# Locating the pressure at which TiAl3 (I4/mmm) reaches a target mean nearest-neighbour distance

Target: a mean nearest-neighbour distance of 2.676 Å for TiAl3 (I4/mmm), within 0.002 Å. Variable: pressure. Method: PBE in GPAW. Runs are available only at 0, 1.5, 3 and 6 GPa.

Starting at 0 GPa, the calculation gives 2.719 Å.

The last result was too high. Given that pressure usually brings the atoms closer together, 3 GPa is chosen next. It yields 2.696 Å.

By a linear estimate the target lies at about 5.6 GPa. The next run is at the nearest available setting, 6 GPa: 2.675 Å.

The target was 2.676 Å. This result is within tolerance, and the search stops here.